The aim is a strain normal to the plane of 1.743 % for Pt2NCl (P-4m2), within 0.200 %. The biaxial strain in the (001) plane required is searched for with PBEsol in VASP. No settings other than -1.6, -0.8, +0.8 and +1.6 % were considered in the runs.

Starting at +1.6 %, a value of -1.671 % is obtained. So far the value is too low. -0.8 % is tried next, since a crystal that is stretched in a plane usually gets thinner across it. It gives 0.807 %. A straight line through the last two runs reaches the target at about -1.71 %. The nearest available setting, -1.6 %, gives 1.629 %. This result lies within the tolerance, so no further runs are made.